This section finds the biaxial strain in the (001) plane giving LaAs (rock salt) a volume per atom of 28.633 Å³, within 0.100 Å³, using PBE+D3(BJ) calculations in CP2K 2026.2. Calculations are available only at -3.6, -2.4, -1.2 and 0 %.

Run 1: 0 %, result 28.871 Å³. −2.4 % is chosen next. The value so far is too high, and stretching a crystal usually gives it more volume. The run with −2.4 % gives 27.655 Å³.

Between −2.4 % and 0 % lies the target. The intermediate setting −1.2 % gives 28.263 Å³. Result: no setting within the tolerance. Neighbouring settings −1.2 % and 0 % give values on either side of 28.633 Å³. The nearer one is 0 %, at 28.871 Å³. Interpolating linearly, 28.633 Å³ would be reached at about −0.5 %.